## Screening films with (100) faces that contain oxygen for a set surface energy

The task is to find, among 12 films with (100) faces that contain oxygen, a crystal with a surface energy of 0.985 J/m² give or take 0.030 J/m². We work through the candidates one by one, using PBE in VASP 6.6.1. From earlier calculations, we already know the mean nearest-neighbour distance of each candidate. The table below lists these values.

```
candidate       crystal structure    film  mean nearest-neighbour distance (Å)
TiSnO4(100)                  Cmmm  10.0 Å                               1.9577
CrO2(100)                P4_2/mnm   4.4 Å                               1.7965
SiGeO4(100)               P-42_1m   4.4 Å                               1.6810
Sr2MgWO6(100)                I4/m   8.4 Å                               1.9995
ZnSO4(100)                    I-4  10.0 Å                               1.5594
CoPdO2(100)                  R-3m   4.8 Å                               1.9010
BeO(100)                 P4_2/mnm   9.3 Å                               1.5829
YTaO4(100)                  I-4m2   6.0 Å                               1.9837
SiO2(100)                  rutile  10.6 Å                               1.7504
AlGaO3(100)                  C2/m   5.9 Å                               1.8550
ZrHfTi2O8(100)              I-4m2  10.2 Å                               1.8664
TiVO4(100)                  I-4m2   7.5 Å                               1.8360
```

Among films with (100) faces that contain oxygen, a larger mean nearest-neighbour distance usually goes with a higher surface energy, according to earlier results. This helps us decide which candidate to try next.

First up is TiSnO4(100). Its surface energy is 1.019 J/m². The result is above the target. We therefore move to a smaller mean nearest-neighbour distance and try CoPdO2(100) (1.9010 Å), which gives 0.995 J/m². That makes this crystal the one we wanted, and the search is done.